The question here is what thickness of a film with (100) faces brings the band gap of Sc3GaN4 (I4/mmm) to 1.22 eV, within 0.02 eV. Runs with LDA in CP2K are used to find it. All crystal structures in this set come from an earlier relaxation with PBE. Calculations exist at 4.5, 6.7, 9 and 11.2 Å. Settings in between were not run.

Starting at 11.2 Å, the calculation gives 0.82 eV. The first run used a setting at one end of the available range, and its value came out too low. Only settings on one side of it remain, so the next run uses 9 Å. It gives 0.86 eV. That moved toward the target without reaching it. Going further, to 6.7 Å, gives 0.96 eV. The direction was right, but the step was too short. The next run, at 4.5 Å, gives 1.23 eV. This is within the tolerance, and the search ends after four runs.

For reference, every run mentioned so far is collected in the following table in the order it was carried out.

| thickness (Å) | band gap (eV) |
|---|---|
| 11.2 | 0.82 |
| 9 | 0.86 |
| 6.7 | 0.96 |
| 4.5 | 1.23 |